**Finding the biaxial strain in the (0001) plane that gives Sc2P3H3O9 (P6_3/m) a target band gap**

Here the goal is a band gap of 4.63 eV for Sc2P3H3O9 (P6_3/m), to within 0.01 eV, by adjusting the biaxial strain in the (0001) plane. I did the calculations with PBE in the unnamed plane-wave code. Runs are only possible at -1.5, -0.75, 0, +0.75 and +1.5 %, so I'll stick to those.

I started at +1.5 % and got 4.60 eV. A run at one limit of the range gave a value that is too low. The search can only move inward from there. Next comes 0 %, with a result of 4.66 eV. The straight line through the last two results hits the target around +0.75 %. The closest setting is +0.75 %, and that gives 4.63 eV. Since this is within the tolerance, I ended the search here.